The band gap of crystals that contain caesium: finding a suitable crystal

Among 11 crystals that contain caesium, we seek one whose band gap is 0.84 eV, to within 0.20 eV. Each candidate is calculated in turn with rev-vdW-DF2, using CP2K.

The formation energy of each candidate is known from earlier calculations and is listed in the following table.

```
candidate      structure  formation energy (eV/atom)
CsSrBr2Cl             Pm                      -2.351
Cs2BaSnBr2Cl4     I4/mmm                      -1.962
Cs2Pd3Se4           Fmmm                      -0.717
Cs2Ca2BrCl5         Cmmm                      -2.482
CsRbNaScF6      P4_2/mmc                      -3.429
Cs2SnPbBr2Cl4     I4/mmm                      -1.612
CsRbCd2Br6         Fm-3m                      -1.484
CsLi2Cl3            Cmcm                      -2.059
CsRbPdBr5F          Imm2                      -1.416
CsRbScTlCl6        F-43m                      -2.079
Cs2GeSnBr2Cl4     I4/mmm                      -1.542
```

For crystals that contain caesium, earlier results indicate that the band gap is mostly smaller where the formation energy is higher. The choice of candidate is guided accordingly.

The first calculation, for CsRbScTlCl6, yields a band gap of 3.30 eV. The value lies above the target, which points to a crystal with a higher formation energy. For CsRbPdBr5F, with -1.416 eV/atom, the result is 0.41 eV. Assuming a straight-line relation between the last two results, we arrive at a formation energy of about -1.515 eV/atom. Taking Cs2GeSnBr2Cl4, at -1.542 eV/atom the nearest remaining, we find 0.68 eV. This meets the requirement, and the search is complete after three runs.